# Screening films with (010) faces by ionisation energy

We calculate the ionisation energy of 11 films with (010) faces one by one with PBEsol in Quantum ESPRESSO 7.5 until one reaches 4.714 eV within 0.100 eV.

Earlier calculations provide the band gap of each candidate, listed below.

| candidate | crystal structure | film | band gap (eV) |
|---|---|---|---|
| Ta2O5(010) | Cmmm | 6.5 Å | 1.920 |
| CaCdS2O8(010) | Amm2 | 10.4 Å | 3.624 |
| Sb2Te2Se(010) | C2/m | 6.3 Å | 0.267 |
| Li2ZnGeO4(010) | C2/m | 5.8 Å | 2.719 |
| AlAuS3(010) | Cc | 22.5 Å | 0.261 |
| AlGaIn3P5(010) | Imm2 | 4.0 Å | 1.590 |
| SiGeN2O(010) | Cc | 5.6 Å | 2.069 |
| ZrHfO4(010) | – | 10 Å, O at the surface | 3.439 |
| Al2B2PN3(010) | Cm | 4.0 Å | 0.571 |
| KAgO2(010) | P2_1/c | 3.7 Å | 1.288 |
| AlGa2AsP2(010) | Cm | 7.8 Å | 1.092 |

The search relies on earlier results for films with (010) faces, in which a larger band gap mostly comes with a higher ionisation energy.

The first candidate is Li2ZnGeO4(010), and its ionisation energy comes out at 6.286 eV. The result is too high, so we move to a crystal with a smaller band gap: AlGa2AsP2(010), with 1.092 eV. It gives 5.362 eV. The last value lies above the target, so the next candidate needs a smaller band gap. We choose Sb2Te2Se(010) (0.267 eV), which gives 4.595 eV. The result is too low, so we move to a crystal with a larger band gap: Al2B2PN3(010), with 0.571 eV. It gives 5.045 eV. This report ends the search with no match. The results and the search rule narrow the band gap of the wanted crystal to a range from 0.267 eV to 0.571 eV. The candidates we have not yet tried all lie outside that range. Of the results we have, Sb2Te2Se(010)'s 4.595 eV comes closest.